## Screening crystals of four elements for a target formation energy

Which of 10 crystals of four elements has a formation energy of -0.573 eV/atom, within 0.100 eV/atom? We calculate the formation energy one candidate at a time with PW91 in SIESTA 5.4.2. Earlier calculations give the mean nearest-neighbour distance of each candidate:

```
candidate            mean nearest-neighbour distance (Å)
CoNi2PtSi4 (Pm)                                   2.3220
LiCr4AsO8 (I-4m2)                                 2.0020
Sr2ZrTiO6 (P4/mbm)                                2.1362
CdHg3Te3Se (P4/mmm)                               3.0157
TiNi2IrSi4 (Pm)                                   2.4027
Ta3Nb3AlPt (R3)                                   2.6641
ZrSnPb2O6 (R3m)                                   2.1546
Li2Al3AuO6 (C2/m)                                 1.9018
KHfPBr2 (P-6m2)                                   2.7420
Ba2ZrTiO6 (Fm-3m)                                 2.1951
```

Among crystals of four elements, a larger mean nearest-neighbour distance has mostly gone with a higher formation energy in earlier results, and this guides the search.

1. For ZrSnPb2O6, the first candidate, the formation energy is -2.060 eV/atom.
2. Too low. A larger mean nearest-neighbour distance is needed, so Ta3Nb3AlPt (mean nearest-neighbour distance 2.6641 Å) is calculated, giving -0.292 eV/atom.
3. The result exceeds the target. Next is TiNi2IrSi4, with a smaller mean nearest-neighbour distance of 2.4027 Å, which yields -0.437 eV/atom.
4. Since the value lies above the target, we turn to CoNi2PtSi4, whose mean nearest-neighbour distance is smaller at 2.3220 Å. It gives -0.524 eV/atom.

This crystal is the one sought, and the search ends.